At which pressure does the change in volume per atom of Cu2SeS (P3m1) reach -6.0 %, within 0.5 %? We answer this with PET-OMat-S calculations in UPET. Only 5, 10, 15 and 20 GPa are available as settings for the runs.

At 10 GPa, the first calculation yields -10.1 %.
This is too low, and one run does not show which way to go, so we try 5 GPa next. It gives -5.7 %.
That is within the tolerance, so no further runs are needed.